Our aim was to tune the share of Se replaced by Te until the lattice parameter a of GaInSe2 (I4/mcm) came within 0.02 Å of 8.25 Å. All runs were done in the unnamed plane-wave code with PBEsol. The calculations could be done at 0, 25, 50, 75 and 100 % only.

At 25 %, the result is 8.03 Å. The value is below the target, but from a single run we do not know in which direction to move. A second run at 50 % gives 8.12 Å. Drawing a straight line through the last two results puts the target near 86 %, so we ran the closest available setting, 75 %, and got 8.20 Å. Following a straight line through the two latest points, the target should be at roughly 91 %. At 100 %, the closest setting available, we get 8.26 Å. That lies within the tolerance of the target, so no more runs are needed.